## Which pressure gives Cd3Hg3Te5S (Pmmm) the lattice parameter a we want?

For Cd3Hg3Te5S (Pmmm), which pressure gives a lattice parameter a of 4.074 Å, within 0.005 Å? I find out by running r2SCAN calculations in the unnamed plane-wave code. Keep in mind that the calculations cover just 0, 1.5, 3 and 6 GPa. Values in between were not computed.

I begin with 1.5 GPa, which yields 4.152 Å. The current result is too high. I use the fact that pressure usually shortens the lattice parameters to choose the side, and run 3 GPa. The result is 4.125 Å. I fit a straight line to the last two runs and read off about 5.8 GPa. The run at 6 GPa, the nearest available setting, gives 4.077 Å. That is within the tolerance, which ends the search.